### A search through crystals that contain lanthanum for a wanted value of density of states near the Fermi level

Among 12 crystals that contain lanthanum, one with a density of states near the Fermi level of 1.07 states/eV per atom, within 0.03 states/eV per atom, is to be found. Candidates are calculated one by one with WC in Elk. The structures were not relaxed with the same method: that step was done earlier with r2SCAN. The following table gives the known mean atomic mass of each candidate.

```
candidate            mean atomic mass (u)
LaInN2 (P4/mmm)                      70.4
LaRhSi3 (I4mm)                       65.2
LaH2 (fluorite)                      47.0
LaCd (CsCl type)                    125.7
LaTiTeO2 (P4/mmm)                    69.3
LaRhSn3 (I4mm)                      119.6
LaZn (CsCl type)                    102.1
LaAl (CsCl type)                     82.9
LaIn (CsCl type)                    126.9
LaAl2 (cubic Laves)                  64.3
LaTiSO2 (P4/mmm)                     50.2
LaB6 (Pm-3m)                         29.1
```

We can be guided by a trend seen before in crystals that contain lanthanum: those with a higher mean atomic mass mostly have a higher density of states near the Fermi level. Our first choice is LaTiTeO2, which gives 0.43 states/eV per atom. Too low. We therefore choose LaCd, whose mean atomic mass is higher (125.7 u), and find 1.38 states/eV per atom. Drawing a straight line through the last two points, we expect the target near a mean atomic mass of 107.3 u. The closest remaining candidate is LaZn, at 102.1 u, which yields 1.07 states/eV per atom. This is the crystal we were looking for, so the search ends after three runs.